Finding the biaxial strain in the (110) plane that gives LaIrSi3 (I4mm) the wanted maximum zone-centre phonon frequency without LO shift

The target was a maximum zone-centre phonon frequency without LO shift of 384.59 cm⁻¹ for LaIrSi3 (I4mm), with a tolerance of 0.90 cm⁻¹, and the setting to find was the biaxial strain in the (110) plane. All runs used MACE-MPA-0 in MACE 0.3.16. Runs were possible at -2.25, -1.5, -0.75 and 0 % and at no other settings.

The first run, at 0 %, gave 366.99 cm⁻¹.

The result from the first run, made at an end setting, was too low. Because no setting existed past that end, the search could only continue in one direction, and −1.5 % gave 379.25 cm⁻¹.

The last two runs, joined by a straight line, pointed to about −2.15 %. The closest setting I could use was −2.25 %, and it gave 384.96 cm⁻¹.

That was within the tolerance of the target, so the search stopped there.